Among crystals of three elements: a crystal with a specified effective electron mass

The aim is to find, among 16 crystals of three elements, one with an effective electron mass of 0.782 mₑ, to within 0.020 mₑ. The effective electron mass is calculated with WC in GPAW 26.7.0, one candidate at a time. Structures come from an earlier relaxation with PBEsol.

The table sets out the minimum direct gap of every candidate, as known from earlier calculations.

| candidate | minimum direct gap (eV) |
|---|---|
| Zn5Te4Se (I-4) | 1.2 |
| Si2N2O (Cmc2_1) | 5.0 |
| ScInO3 (P6_3/mmc) | 2.3 |
| YInO3 (R32) | 2.8 |
| Ga3AlN4 (P3m1) | 2.4 |
| Si3SnO8 (C2) | 3.6 |
| AlGaO3 (Cm) | 3.3 |
| In5AsP4 (I-4) | 0.3 |
| MgZn2O3 (P3m1) | 1.2 |
| Cu2AgI3 (I-4m2) | 1.0 |
| MgBe2N2 (P-3m1) | 5.1 |
| CdGeO3 (R-3c) | 1.1 |
| LiBiO3 (R-3c) | 0.8 |
| NaNbO3 (P4/mbm) | 2.0 |
| ZnPb2Se3 (P3m1) | 1.2 |
| Mg2HgS3 (P3m1) | 1.0 |

For crystals of three elements, earlier data link a larger minimum direct gap to a larger effective electron mass in most cases, and this steers the selection.

Starting with ZnPb2Se3, the calculated effective electron mass is 0.427 mₑ.

The last result is too low, so a crystal with a larger minimum direct gap comes next: Si3SnO8, at 3.6 eV. It gives 0.781 mₑ.

The search ends with this crystal, which meets the target after two runs.